The aim was to find the strain along [010] under uniaxial stress for which the density of Ni2AsP (Amm2) equals 7.028 g/cm³ to within 0.005 g/cm³. To this end, PBEsol calculations were run with VASP 6.6.1. For this search, computations are limited to the settings 0, +1.5, +3 and +4.5 %.

At 0 %, a value of 7.121 g/cm³ was obtained in the first run.

So far the result is too high. It is known that stretching a crystal usually lowers its density. Accordingly, +3 % is chosen as the next setting, and 7.058 g/cm³ is obtained.

A straight line through the last two runs reaches the target at about +4.4 %. The nearest available setting, +4.5 %, was used next and gave 7.025 g/cm³.

The target of 7.028 g/cm³ is thus met within the tolerance, and the search is ended after three runs.